Dependence of the mean nearest-neighbour distance of MgSiN2 (Pna2_1) on the thickness of a film with (100) faces

The aim is to find the thickness of a film with (100) faces at which the mean nearest-neighbour distance of MgSiN2 (Pna2_1) reaches 1.776 Å, within 0.002 Å. Calculations with PET-MAD-S 1.6 in UPET 0.3.1 are used to answer this. Calculations are available only at the settings 5.3, 8, 10.6 and 13.3 Å.

The initial run is made at 8 Å and gives 1.760 Å. Since the result is too low and its dependence on the setting is not yet known, a second calculation is made at 10.6 Å, giving 1.776 Å. The result falls within the tolerance, which ends the search after two runs.